The transverse speed of sound of InAs (zinc blende) should come to 2.27 km/s, within 0.04 km/s. The share of In replaced by Al that achieves this is sought with PET-OMAD-S in UPET. Runs are possible only at 0, 25, 50, 75 and 100 %.

At 0 %, the first result is 2.17 km/s.

Run one took an extreme setting and fell short. Settings on one side are all that is left. Trying 50 % gives 2.46 km/s.

From the last two runs, a linear estimate gives roughly 17 %. 25 % is the nearest setting on offer, and it yields 2.27 km/s.

Here the search ends, since the result is within the tolerance.